Which of 9 sheets that contain tellurium has an ionisation energy of 5.52 eV, within 0.04 eV, is examined here with HSEsol in VASP, the ionisation energy being calculated for one candidate at a time. The calculations were carried out on structures that had already been relaxed with PBE+D3(BJ).

The following table lists the candidates together with their band gap, taken from earlier calculations.

```
candidate                      form  band gap (eV)
Sb2TeSe2               single layer            1.2
CrGeTe3                    2 layers            0.9
BiSbTeSe2                  2 layers            0.8
Ga4TeSe3                   2 layers            1.9
Bi3SbTe6                   2 layers            0.8
Sb2Te2O                    2 layers            0.8
Sb2Te3                     2 layers            0.8
GaTe        turned 180°, Te over Ga            1.4
Cr2SiGeTe6             single layer            1.1
```

In earlier results for sheets that contain tellurium, crystals with a larger band gap were mostly found to have a higher ionisation energy, and this was taken into account in choosing the next candidate.

The first candidate is Sb2Te3, for which an ionisation energy of 4.93 eV is obtained. To raise the result, a crystal with a larger band gap is selected: GaTe (1.4 eV). Its calculation yields 5.30 eV. A straight line through the last two results places the target at a band gap of about 1.8 eV. Of the remaining candidates, Ga4TeSe3 comes nearest (1.9 eV) and gives 5.91 eV. After three runs, the search was concluded without a match. A band gap between 1.4 eV and 1.9 eV is indicated for the sought crystal by the guiding rule and the data collected, but no untried candidate lies within that range. The nearest result was that of GaTe, 5.30 eV.